A prescribed minimum direct gap for SrHfO3 (I4/mcm) and the biaxial strain in the (001) plane required to reach it

The biaxial strain in the (001) plane at which the minimum direct gap of SrHfO3 (I4/mcm) attains 3.74 eV, to within 0.02 eV, is to be determined. For this purpose, calculations are carried out with PBEsol using GPAW. The geometries had been obtained in advance by relaxation with PBE. The settings open to calculation are restricted to 0, +1.5, +3 and +4.5 %.

At 0 %, the first run yields 4.04 eV. A value that is too high was obtained in the first run, which used the end point of the range of settings. The remaining settings all lie on one side of it, and +3 % is taken next. It gives 3.88 eV. From a straight line through the two most recent results, the target is expected at about +5.6 %. At +4.5 %, the closest setting available, 3.73 eV is obtained. This value lies within the tolerance of the target, so the search is concluded after three runs.

The runs described above are listed in the table below in the order in which they were carried out.

```
strain (%)	minimum direct gap (eV)
0	4.04
3	3.88
4.5	3.73
```